The strain along [100] under uniaxial stress that gives NaCuO (I4/mmm) a chosen uniaxial stress

The task is to find a strain along [100] under uniaxial stress for NaCuO (I4/mmm). At that strain along [100] under uniaxial stress, the uniaxial stress should be 1.0 GPa, within 0.2 GPa. Calculations with PBE in VASP answer this. The settings at which a calculation may be performed are restricted to -3, -1.5, +1.5 and +3 %.

At +3 %, the first run yields 1.8 GPa. So far the result was too high. It is known that more stretching needs more tensile stress. That pointed to +1.5 % as the next setting. The run gave 0.9 GPa. This result is within the tolerance. In total the search used two runs.